### Search over biaxial strain in the (100) plane for a wanted minimum direct gap of Sr2HfTiO6 (Pmm2)

This workflow looks for the biaxial strain in the (100) plane that brings the minimum direct gap of Sr2HfTiO6 (Pmm2) to 2.559 eV, allowing a deviation of 0.020 eV, and answers the question with PBEsol calculations in Quantum ESPRESSO. The available settings are -3, -1.5, 0, +1.5 and +3 %, and runs at any other setting are not possible.

A first calculation at 0 % yields 2.770 eV. This is too high, and a single run does not show which way the setting should move, so a second run follows at +1.5 %. It gives 2.919 eV.

A linear estimate based on the last two runs gives about -2.1 %, and the run at the nearest available setting, -1.5 %, results in 2.568 eV. This meets the target within the allowed tolerance, and the search ends with three runs in total.